For MnNiSb (half-Heusler), the strain along [001] under uniaxial stress giving a density of 7.899 g/cm³ (within 0.005 g/cm³) is determined by a series of PBEsol runs in VASP. No settings other than -1.2, 0, +1.2 and +2.4 % were considered in the runs.

At 0 %, the first run yields 7.933 g/cm³. So far the value is too high. +1.2 % is tried next, since stretching a crystal usually lowers its density. It gives 7.901 g/cm³. This result lies within the tolerance, so no further runs are made.